For ZnO (zinc blende), the question is what biaxial strain in the (001) plane gives a band gap of 0.518 eV, within 0.005 eV. Runs at different settings were calculated in Quantum ESPRESSO with PBEsol. It should be kept in mind that runs are possible only at 0, +0.75, +1.5 and +2.25 %.

At 0 %, the first calculation gives 0.617 eV. Since the first result was too high and it came from the setting at the very end of the range, the search had to move in the only direction left. This led to +0.75 %, which gave 0.579 eV. Drawing a straight line through the last two results puts the target at about +1.95 %. The closest available setting is +2.25 %, and there the value is 0.517 eV. The result is within the tolerance, so the search is complete after three runs.